### Tuning the volume per atom of La2SO2 (P-3m1) by biaxial strain in the (0001) plane

Calculations with PBE in VASP are used to find the biaxial strain in the (0001) plane that gives La2SO2 (P-3m1) a volume per atom of 20.262 Å³, with a tolerance of 0.030 Å³. Runs are available at -0.75, 0, +0.75 and +1.5 % and at no intermediate or further settings.

A first run at +0.75 % results in 20.077 Å³. So far the result is too low. From physics, stretching a crystal usually gives it more volume. Accordingly, +1.5 % was run next, and it gave 20.246 Å³. This is sufficiently close to the target of 20.262 Å³, so the search ends after two runs.